Among 9 crystals with the cubic perovskite structure, one with an effective electron mass of 0.29 mₑ (within 0.02 mₑ) is sought. Candidates are calculated one after the other with r2SCAN in VASP.

Values of minimum direct gap known from earlier calculations are listed below for each candidate:

| candidate | minimum direct gap (eV) |
|---|---|
| RbCaBr3 | 5.12 |
| CaLiBr3 | 4.04 |
| CsGeCl3 | 0.99 |
| KPbBr3 | 2.04 |
| TlPbBr3 | 1.96 |
| ScAlO3 | 2.68 |
| NaCaBr3 | 4.14 |
| CaSiO3 | 5.88 |
| NaGeI3 | 0.37 |

The choice was guided by a trend seen in earlier results for crystals with the cubic perovskite structure: a larger minimum direct gap mostly comes with a larger effective electron mass.

Starting with ScAlO3, a value of 0.64 mₑ is found. The value is too high. A candidate with a smaller minimum direct gap, NaGeI3 at 0.37 eV, was calculated next and yields 0.07 mₑ. A straight line through the last two results puts the target at a minimum direct gap of about 1.26 eV. Of the remaining candidates, CsGeCl3 comes nearest (0.99 eV), and it gives 0.17 mₑ. A linear estimate from the last two results places the target near a minimum direct gap of 1.73 eV. The closest remaining candidate is TlPbBr3, at 1.96 eV, which gives 0.61 mₑ. The search is concluded without a match. Based on the results so far and the selection rule used, the sought crystal should have a minimum direct gap between 0.99 eV and 1.96 eV, but none of the untried candidates falls in that range. The closest result, 0.17 mₑ, was obtained for CsGeCl3.